The biaxial strain in the (001) plane is sought at which GaP (zinc blende) has an in-plane stress of -3.75 GPa, to within 0.30 GPa. The in-plane stress is calculated with PBE+D3(BJ) using SIESTA 5.4.2. Runs can be performed at -2.4, -1.2, +1.2 and +2.4 %, and at no other setting.

A first calculation at -1.2 % gives -1.68 GPa.

It is known that more stretching needs more tensile stress. As the value was too high, the search moved to -2.4 %, and the result was -3.62 GPa. This meets the target within the tolerance. In total, two runs were needed.